## Finding the pressure that gives YNbCS (R3m) its target lattice parameter a

This search fixes the pressure for which YNbCS (R3m) reaches a lattice parameter a of 3.4351 Å, give or take 0.0020 Å. Calculations: r2SCAN, VASP 6.6.1. The only settings we can calculate are 0, 1.5, 3 and 6 GPa.

At 0 GPa the calculation returns 3.4565 Å.

The value so far is too high. Since pressure usually shortens the lattice parameters, the next run moves to 3 GPa, which gives 3.4351 Å. This is within the tolerance, so the search stops here.